**Crystals that contain cadmium with a given effective hole mass**

Which of 10 crystals that contain cadmium has an effective hole mass of 0.389 mₑ, within 0.020 mₑ? The effective hole mass is calculated for one candidate at a time with r2SCAN in the unnamed plane-wave code. The table lists the band gap of each candidate as obtained in earlier calculations.

| candidate | structure | band gap (eV) |
|---|---|---|
| Mg2ZnCdSe4 | P3m1 | 1.88 |
| Na2SrCdSb2 | Pmc2_1 | 0.64 |
| BeCd2Se3 | P3m1 | 1.40 |
| Mg4Zn2CdO7 | C2/m | 2.29 |
| Zn2CdHgSe4 | R3m | 0.52 |
| Zn5CdS3O3 | P3m1 | 0.32 |
| Cd2HgSeS2 | Cm | 0.71 |
| Zn3CdS4 | P3m1 | 2.09 |
| Zn5CdTe5S | P3m1 | 0.67 |
| Zr2CdPbS6 | Pmm2 | 1.25 |

For crystals that contain cadmium, earlier results indicate that the effective hole mass mostly rises with the band gap: a larger band gap usually means a larger effective hole mass. This informs the selection.

The first calculation, of Zn3CdS4, yields 0.547 mₑ. The value is too high. Mg2ZnCdSe4 is calculated next, because its band gap of 1.88 eV is smaller. The result is 0.483 mₑ. From the last two results, a linear estimate gives a band gap of about 1.57 eV. The closest candidate left is BeCd2Se3 (1.40 eV), which gives 0.357 mₑ. No untried candidate has a band gap between 1.40 eV and 1.88 eV, the interval in which the sought crystal is expected to lie according to the results so far and the rule guiding the search. The search therefore closed with BeCd2Se3 as the closest case, at 0.357 mₑ.